Finding the pressure that gives Ti2InC (P6_3/mmc) a chosen lattice parameter a

The question here is which pressure brings the lattice parameter a of Ti2InC (P6_3/mmc) to 3.049 Å within 0.003 Å. It is answered with PBEsol calculations in the unnamed code. At settings other than 0, 2.5, 5, 7.5 and 10 GPa, no runs could be done.

The search begins at 0 GPa, and the result there is 3.108 Å. Up to this point the value was too high. It is known that pressure usually shortens the lattice parameters, so the search moved to 5 GPa and obtained 3.076 Å.

A linear estimate from the last two runs puts the target at about 9.2 GPa, so the next run is at 10 GPa, the nearest setting available. It gives 3.048 Å. This meets the target within the tolerance, which ended the search.